For In4Sb3As (P-43m), which share of In replaced by Al brings the mean nearest-neighbour distance to 2.6341 Å, within 0.0080 Å? Each trial is a PBEsol calculation in the unnamed plane-wave code. The available settings are 0, 25, 50, 75 and 100 %. There are no runs at any other setting.

Starting point: 0 %, which gives 2.7300 Å.

We started at one end of the settings and landed too high. So the search continues on the only side left, with 25 %, giving 2.6369 Å. Inside the tolerance. The search finishes after two runs.